**Setting the biaxial strain in the (001) plane for a target density in TaAs (I4_1md)**

Calculations with LDA in VASP 6.6.1 are used to find the biaxial strain in the (001) plane at which the density of TaAs (I4_1md) comes to 12.892 g/cm³, within 0.010 g/cm³. The available runs cover -2.25, -1.5, -0.75 and 0 % and nothing in between.

The search opens at 0 %, where the result is 12.623 g/cm³. It is known that stretching a crystal usually lowers its density. With the current value too low, the search moves to −0.75 % and obtains 12.708 g/cm³. Treating the change between the last two runs as linear, we expect the target near −2.37 %. The run at −2.25 %, the nearest available, gives 12.887 g/cm³. With the target reached within the tolerance, no further runs are needed. In total the search took three runs.